## Finding the pressure that gives In2PI (R3m) a set volume per atom

Question: at which pressure does the volume per atom of In2PI (R3m) reach 32.712 Å³, within 0.100 Å³? Answered with PBE+D3(BJ) calculations in GPAW 26.7.0. Calculations can be done at 0, 0.5, 1 and 2 GPa only.

First run at 1 GPa: 32.083 Å³.
So far the result is too low. Because pressure lowers the volume per atom, the search moves to 0.5 GPa. The result there is 32.733 Å³.
This is within the tolerance, so the search ends.